**Finding the biaxial strain in its plane that gives W2MoSe3S3 (single layer) the wanted band gap**

The question is at which biaxial strain in its plane the band gap of W2MoSe3S3 (single layer) reaches 1.078 eV, within 0.030 eV. I answered it with PBE calculations in VASP 6.6.1. Only 0, +1, +2 and +3 % are available as settings for the runs, so intermediate values can't be checked directly.

The first run, at 0 %, gives 1.617 eV.

That first value was too high, and because it came from the setting at the edge of the range, there's just one direction left to try. +2 % came next and gave 1.299 eV.

A straight-line fit to the last two runs points to about +3.4 %. The nearest setting is +3 %, with a result of 1.095 eV.

This one is inside the tolerance, which ends the search.